Identification of a crystal of prescribed density among crystals that contain hafnium

To find which of 8 crystals that contain hafnium has a density of 5.035 g/cm³ within 0.100 g/cm³, calculations with PBE in GPAW were carried out candidate by candidate.

The candidates are listed below together with their known mean atomic mass.

```
candidate          mean atomic mass (u)
HfTi3Si8 (Imm2)                      46
ZrHf2TiO8 (I-42m)                    52
HfSn3O8 (P2/m)                       55
Hf2SiGeO8 (Immm)                     49
Zr3Hf3Ge2O16 (C2)                    50
Mg4HfSiO8 (C2/m)                     31
ZrHf2GeO8 (Pmm2)                     54
HfNbCN (P4/mmm)                      74
```

Earlier results for crystals that contain hafnium show that those with a higher mean atomic mass mostly have a higher density. This relation was used to guide the choice of candidates.

The first candidate is HfNbCN, whose density was calculated as 10.702 g/cm³.

The target having been exceeded, Mg4HfSiO8 was chosen for its lower mean atomic mass of 31 u. Its calculation gave 4.638 g/cm³.

Too low a result led to the choice of a crystal with a higher mean atomic mass, namely HfTi3Si8 (46 u), which yielded 5.062 g/cm³.

This crystal is thus the one that was looked for, and no further candidates were calculated.